In this example we search for a value of the biaxial strain in the (001) plane. At that value, the strain normal to the plane of ZrO2 (P4_2/nmc) should be −0.60 %, give or take 0.20 %. We use CHGNet 0.3.0 in the chgnet package for every run. Only the following settings can be chosen for a run: -2.4, -1.2, +1.2 and +2.4 %.

Let us start with −2.4 %. The result is 1.77 %.

The current value is too high. Here the physics helps, since a crystal that is stretched in a plane usually gets thinner across it. The next setting is therefore +1.2 %. It gives −0.72 %.

This value lies within the tolerance. The search ends after two runs.

Interpolating between our results gives a more precise estimate. The value −0.60 % would be reached at roughly +1.03 %.